**Biaxial strain in the (100) plane as a control parameter for the density of Sr3HfTi2O9 (P4/mmm)**

For Sr3HfTi2O9 (P4/mmm), the biaxial strain in the (100) plane is sought at which the density comes to 5.99 g/cm³, with a tolerance of 0.01 g/cm³. Each run is an r2SCAN calculation in VASP 6.6.1. Calculations are available only at -1, -0.5, 0, +0.5 and +1 %.

Beginning at 0 %, the calculation returns 5.96 g/cm³. So far the value is too low. It is known that stretching a crystal usually lowers its density. The next run accordingly used −0.5 % and obtained 6.01 g/cm³. The search ends without a suitable setting. The target 5.99 g/cm³ lies between the results for the neighbouring settings −0.5 % and 0 %, but neither falls within the tolerance. The closest is −0.5 %, with 6.01 g/cm³, and a straight line between the two results reaches the target at about −0.30 %.